**Finding the biaxial strain in the (0001) plane at which B2SbAs (P3m1) reaches a target volume per atom**

To determine at which biaxial strain in the (0001) plane the volume per atom of B2SbAs (P3m1) comes to 15.510 Å³ (within 0.030 Å³), we performed a series of PBEsol calculations with VASP 6.6.1. Runs can be carried out only at -2.4, -1.6, -0.8 and 0 %, with no intermediate settings.

The first run, at 0 %, gives 15.753 Å³. It is known that stretching a crystal usually gives it more volume. As the value reached so far is too high, the search moves to the side this points to, where -1.6 % gives 15.302 Å³.

A straight line through the last two runs reaches the target at about -0.86 %. The nearest available setting is -0.8 %, which gives 15.526 Å³. This value is within the tolerance, so the search ends after three runs.